The task is to find a mean nearest-neighbour distance of 2.1838 Å, within 0.0400 Å, among 14 crystals of three elements. Candidates are calculated one at a time using PBEsol in VASP. The known mean atomic mass of all candidates is listed in the following table.

```
candidate   structure  mean atomic mass (u)
CaPdTe         I4_1md                  91.4
Mg2Sb2O7         C2/m                  36.7
TiSeS      I2_12_12_1                  53.0
Al2CuPt3       P4/mmm                 117.1
NbVN2            Pmm2                  43.0
Hf2Mo3C5         R-3m                  70.5
CrFeB2         Pmc2_1                  32.4
GaIn2Sb3         Cmcm                 110.8
TaPO5          P4/nmm                  41.7
Be2SeS          P-4m2                  32.3
RbYS2            R-3m                  59.6
ZrV4N5           Immm                  36.5
MgSnN2          P-6m2                  42.8
NiWO4            P2/c                  51.1
```

Candidates are chosen using a trend seen in earlier results for crystals of three elements. Those with a higher mean atomic mass mostly show a larger mean nearest-neighbour distance.

1. We begin with GaIn2Sb3, which gives 2.7888 Å.
2. Too high. The next choice is Hf2Mo3C5, whose mean atomic mass of 70.5 u is lower, and its result is 2.1968 Å.

This is within the tolerance, so this crystal is the one sought.